This entry seeks, among 12 crystals of two elements, one with a Debye temperature of 152 K, within 30 K. The Debye temperature is calculated for one candidate at a time with LDA in Quantum ESPRESSO.

The table lists the candidates with their known mean atomic masses.

| candidate | structure | mean atomic mass (u) |
|---|---|---|
| BP | zinc blende | 21 |
| HgS | wurtzite | 116 |
| AuBr | rock salt | 138 |
| TiN | rock salt | 31 |
| SrLa3 | Cu3Au type | 126 |
| NbP | I4_1md | 62 |
| LaP | rock salt | 85 |
| TaP | rock salt | 106 |
| ScPd3 | Cu3Au type | 91 |
| Mg3Sb | Cu3Au type | 49 |
| CrN | rock salt | 33 |
| WO3 | P4/nmm | 58 |

In earlier results for crystals of two elements, crystals whose mean atomic mass is higher mostly had a lower Debye temperature. The search follows this rule within the family. The first candidate is Mg3Sb, with a Debye temperature of 274 K. Too high a value calls for a higher mean atomic mass. The candidate NbP, with 62 u, is calculated next and gives 550 K. With NbP, the result moves the wrong way, which shows that mean atomic mass alone does not decide the outcome. With the result too high, HgS is chosen for its higher mean atomic mass of 116 u. It returns 164 K. The answer is HgS, whose result of 164 K meets the target after three runs.